### Which of the crystals that contain gallium has the volume per atom we are after?

The task is to find, among 14 crystals that contain gallium, a crystal whose volume per atom is 25.25 Å³ within 0.50 Å³. We use HSE06 in VASP and calculate one candidate after the other.

Each candidate comes with a known mean atomic mass, shown in this table.

```
candidate	mean atomic mass (u)
GaCd2AgS4 (I-42m)	66.3
LiMg2GaS4 (I-42m)	31.7
GaIn6P7 (R3)	69.7
Al3GaTe2S4 (Cm)	53.4
GaAgHg2SeS3 (Cm)	94.2
AlGaAu2S4 (I-4)	77.4
AlGaCu2Se4 (P222_1)	67.5
GaInAsP (Pmm2)	72.6
Ga3CuAs2Te2 (P-4m2)	84.7
Ga4SiGeSe2 (I-4)	67.2
Zn2GaAgSe4 (I-42m)	78.0
LaGaO3 (cubic perovskite)	51.3
KGaO2 (R-3m)	35.2
TaNb3Ga4O16 (C2)	41.4
```

Among crystals that contain gallium, earlier results show the volume per atom mostly rising with the mean atomic mass: a higher mean atomic mass usually means a larger volume per atom. This guides the search. For Ga4SiGeSe2, our first candidate, the calculation gives 23.67 Å³. Too low. Next is GaInAsP, whose mean atomic mass is higher, at 72.6 u. Its result is 24.16 Å³. From a linear estimate based on the last two runs, the target should lie at a mean atomic mass near 84.6 u. The closest candidate left is Ga3CuAs2Te2, with 84.7 u. Its result is 25.03 Å³. We are within the tolerance now, so the search stops here with this crystal after three runs.